Runs with PBE in VASP search for the share of Fe replaced by Co that brings the volume per atom of ScFeRh (Imma) to 15.30 Å³, within 0.02 Å³. The available settings are 0, 25, 50, 75 and 100 %, and nothing in between can be run.

Run one: 75 %, giving 15.20 Å³. Below target. A second run at 100 % is needed to see the direction, and it gives 15.00 Å³. That moved away from the target. On the other side, at 50 %, the value is 15.29 Å³. Close enough to 15.30 Å³. The search stops after three runs.